The strain along [111] under uniaxial stress at which CdS (zinc blende) reaches a given volume per atom

We look for the strain along [111] under uniaxial stress that brings the volume per atom of CdS (zinc blende) to 24.74 Å³. A deviation of 0.01 Å³ is allowed. The method is PET-OMAD-S, in UPET. Runs are possible only at -1.5, -0.75, 0, +0.75 and +1.5 %.

At -0.75 %, the first run gives 24.68 Å³. At this point the value is too low. The next setting follows from a known fact: stretching a crystal usually gives it more volume. So we take 0 %. This gives 24.74 Å³. This is within the tolerance. The search ends.